The question is this. At what biaxial strain in the (001) plane does the density of WMoO6 (P4mm) reach 5.502 g/cm³, within 0.005 g/cm³? We answer it with PET-OMat-S calculations in UPET. Calculations can be run at -2.4, -1.6, -0.8 and 0 %, and at no other setting.

To begin, we take 0 %. This yields 5.455 g/cm³. The result so far is too low. Physics gives a guide here: stretching a crystal usually lowers its density. Following it, we choose -0.8 % and obtain 5.499 g/cm³. The target is met, so the search finishes.